This page records a search for the biaxial strain in the (0001) plane that brings the band gap of MgZn2O3 (P-3m1) to 3.656 eV (tolerance 0.020 eV), using HSE06@PBE as implemented in GPAW. Before these calculations, all structures were relaxed with PBEsol. The setting may take the values 0, +1.5, +3 and +4.5 % and no others.

At 0 %, the initial calculation yields 3.751 eV. The value from the first run, taken at an end of the range, was too high. Since the search cannot go further in that direction, it proceeds to +3 %, where the value is 3.523 eV. According to a straight line through the last two values, the target should be met at roughly +1.2 %. The run at +1.5 %, the nearest setting available, gives 3.652 eV. This value meets the target within the tolerance, and the search is therefore complete.